Here is the search for a minimum optical phonon frequency of 122 cm⁻¹, within 3 cm⁻¹, among 14 crystals of space group C2/m that contain copper. Each candidate was calculated in turn with EAM in LAMMPS 22 Jul 2025. The table below collects the volume per atom of the candidates from earlier calculations.

```
candidate  volume per atom (Å³)
CuAu2Pt3                  14.91
Cu3Au2                    13.51
Ti2CuMo9                  15.73
Co2Cu4Ag                  12.65
Co2Ni3Cu                  11.12
CuAu7                     16.01
Cu5Pt                     11.77
CoCu2Ag                   13.33
CoCuAu2                   14.38
CoNiCu                    11.26
NiCu4                     11.72
Co3Cu                     11.30
Co2Cu                     11.35
Ta4Co7Cu                  13.06
```

To choose, I relied on what earlier results show for crystals of space group C2/m that contain copper: where the volume per atom is larger, the minimum optical phonon frequency is mostly lower.

CuAu2Pt3 came first and gave 64 cm⁻¹.

With the result too low, Cu5Pt came next because of its smaller volume per atom (11.77 Å³). It gave 74 cm⁻¹.

The value was below the target. Going to a smaller volume per atom meant Co2Ni3Cu, at 11.12 Å³, which gave 160 cm⁻¹.

Drawing a straight line through the last two points suggests a volume per atom of roughly 11.41 Å³. The closest remaining candidate is Co2Cu, at 11.35 Å³, which gave 121 cm⁻¹.

This one fits, and the search ended after four runs.